What pressure brings the volume per atom of Sb4Te5Se (Cm) to 30.1 Å³? We accept anything within 0.2 Å³ and find it with PBE+D3(BJ) calculations in VASP. Keep in mind that runs are possible only at 0, 2, 4 and 8 GPa, and at no other setting.

The first run is at 8 GPa, and it gives 25.7 Å³.

The value so far is too low. We know that pressure lowers the volume per atom, so the next setting should be on the side this points to. That is 2 GPa, and it gives 28.5 Å³.

If we draw a straight line through the last two points, it hits the target near -1.4 GPa. So we run at 0 GPa, the closest available setting, and get 30.1 Å³.

That is within the tolerance, and the search stops after three runs.